Search among crystals of space group Cm for a given minimum direct gap

Goal: find one of 11 crystals of space group Cm with a minimum direct gap of 1.556 eV, within 0.050 eV. Candidates are calculated one by one with rev-vdW-DF2 in CP2K 2026.2. Below is the formation energy for each candidate. These values come from earlier calculations.

```
candidate     formation energy (eV/atom)
W2SeS3                            -0.922
Bi2Sb2Te3Se3                      -0.225
Sc2Sb2Te3Se3                      -0.774
InSbTe2Se                         -0.220
YAl2In3N6                         -0.761
NbReSe2S2                         -0.859
Hf5Se7S3                          -1.536
WMo3Te6Se2                        -0.266
W2MoSe3S3                         -0.796
YScAl4N6                          -1.667
ScGe2SbTe5                        -0.387
```

For crystals of space group Cm, earlier results link the two properties. Those with a higher formation energy mostly have a smaller minimum direct gap. The next candidate is chosen on this basis. First candidate: Sc2Sb2Te3Se3. Result: 0.955 eV. This falls short. The next candidate, W2SeS3, has a lower formation energy of -0.922 eV/atom. Its result is 1.585 eV. This crystal meets the target of 1.556 eV. The search ends here.